## Finding the share of O replaced by N that gives ScGaO3 (C2/m) a wanted lattice parameter a

We want to find the share of O replaced by N at which ScGaO3 (C2/m) attains a lattice parameter a of 12.72 Å, to within 0.01 Å. This is done with a series of calculations using MACE-MPA-0 in MACE. Runs can be made at 0, 5.56, 8.33 and 16.67 %, but not at values in between or beyond these.

The search opens with a run at 0 %, and the result is 12.93 Å. The first run already used a setting at one end of the available range, and its value came out too high. Only settings on one side of it are therefore left to try, so the search moves on to 5.56 %, which gives 12.88 Å. Moving further in the same direction, to 8.33 %, follows from the last step having come up short. The result there is 12.86 Å. That step was in the right direction but too small, and a run further along at 16.67 % yields 12.72 Å. Since this is within the tolerance, no further runs are needed, and the search ends after four runs.

The following table brings together all of these runs and keeps them in the order in which they were made.

```
share replaced (%),a (Å)
0,12.93
5.56,12.88
8.33,12.86
16.67,12.72
```